Which of 8 films that contain sodium has an electron affinity of 0.91 eV, within 0.09 eV? The electron affinity is calculated with PBE0@PBE in GPAW 26.7.0, one candidate at a time. The crystal structures used here had previously been relaxed with r2SCAN. For each candidate, the band gap is already known from previous calculations:

```
candidate	crystal structure	film	band gap (eV)
NaIO4(001)	I4_1/a	5.9 Å	5.40
NaInSe2(11-20)	R-3m	6.0 Å	2.54
NaNbO3(11-20)	R3c	5.5 Å	5.90
NaNO2(010)	Imm2	13.6 Å	4.64
NaCl(001)	rock salt	14.0 Å	7.16
NaSnP(11-20)	P6_3mc	3.9 Å	2.07
Na2PtH6(110)	Fm-3m	10.2 Å	5.40
Na3BrCl2(110)	I4/mmm	8.6 Å	6.66
```

For films that contain sodium, earlier work suggests a general tendency: where the band gap is larger, the electron affinity is mostly smaller. The search makes use of this. The first candidate is NaInSe2(11-20), whose electron affinity comes out as 3.18 eV. Too high, then. Moving to a larger band gap leads to NaNbO3(11-20) (5.90 eV), for which the calculation returns 1.43 eV. The target should lie near a band gap of 6.90 eV, by a straight line through the last two results. Na3BrCl2(110) has 6.66 eV, the nearest value left. The calculation gives 1.19 eV. The last result lies above the target, which points to a crystal with a larger band gap. NaCl(001), at 7.16 eV, produces 0.97 eV. This crystal is therefore the one sought, and the search ends here.